**Which biaxial strain in the (001) plane brings the mean nearest-neighbour distance of Ti2Ta5Ru7 (P4/mmm) to its target value**

Our aim was to locate the biaxial strain in the (001) plane at which Ti2Ta5Ru7 (P4/mmm) has a mean nearest-neighbour distance of 2.7109 Å, allowing a deviation of 0.0005 Å, and we did this through a series of PET-OMat-S calculations in UPET. The calculations could only be carried out at -0.75, 0, +0.75 and +1.5 %, so the answer has to be read from these settings.

We began at 0 % and obtained 2.7033 Å. Since stretching a crystal usually moves its atoms apart, and the value found so far was too low, the search shifted to +0.75 %, where the result was 2.7070 Å.

The last two runs, joined by a straight line, point to about +1.54 %. At +1.5 %, the nearest setting we could use, the calculation gave 2.7110 Å. That is close enough to the target of 2.7109 Å, and no further runs were needed.

All of the runs described above appear in the next table, listed in the sequence in which they were made.

| strain (%) | mean nearest-neighbour distance (Å) |
|---|---|
| 0 | 2.7033 |
| 0.75 | 2.7070 |
| 1.5 | 2.7110 |